Finding the pressure that gives InTe (rock salt) a wanted density

The question here is which pressure gives InTe (rock salt) a density of 6.80 g/cm³, within 0.01 g/cm³. We calculate the density with r2SCAN, using VASP. We can only run the calculations at 0, 0.5, 1 and 2 GPa.

We begin with a run at 0 GPa, which gives 6.65 g/cm³.

The current value is too low, and pressure raises the density. The next setting is therefore 1 GPa. It returns 6.79 g/cm³.

Since the value is within the tolerance, the search ends.